## Search among crystals that contain caesium for a target minimum direct gap

Target: a minimum direct gap of 2.498 eV, within 0.100 eV. Candidates: 14 crystals that contain caesium. Each is calculated in turn with LDA in GPAW. Each crystal structure was first relaxed with PBEsol. The present values were calculated afterwards.

The mean atomic mass is available for all candidates. The table shows it.

| candidate | structure | mean atomic mass (u) |
|---|---|---|
| Cs2Pb2I3Br3 | Pmm2 | 130.06 |
| Cs3NbO8 | I-42m | 51.64 |
| CsCdP3O6 | R3 | 39.48 |
| CsHgBr3 | P6_3/mmc | 114.64 |
| CsKCl2 | Cmcm | 60.73 |
| Cs2AgSbCl6 | Fm-3m | 70.81 |
| CsLiNb2O6 | R32 | 42.17 |
| CsNaTa2O6 | Amm2 | 61.38 |
| Cs2Ge2I3Br3 | Cm | 103.15 |
| Cs2CdTe2O6 | R-3m | 66.31 |
| Cs2TeCl6 | Fm-3m | 67.35 |
| CsPbBr3 | cubic perovskite | 115.96 |
| Cs4HgP2 | R-3m | 113.45 |
| Cs2RbKS6 | Cm | 58.27 |

The choice of candidates relies on earlier results for crystals that contain caesium. There, the minimum direct gap mostly falls as the mean atomic mass rises. Those with a higher mean atomic mass mostly have a smaller minimum direct gap. First, CsKCl2 is tried. Its minimum direct gap is 4.292 eV. Too high. The next pick is Cs4HgP2, whose mean atomic mass is higher, at 113.45 u. It gives 0.985 eV. The value lies below the target. So the next candidate should have a lower mean atomic mass. Cs2AgSbCl6 is chosen, at 70.81 u. Its result is 2.205 eV. The last two results define a straight line. It reaches the target near a mean atomic mass of 60.57 u. CsNaTa2O6 is the nearest candidate left, at 61.38 u. It gives 2.471 eV. The condition is fulfilled by this crystal. No further candidates are examined.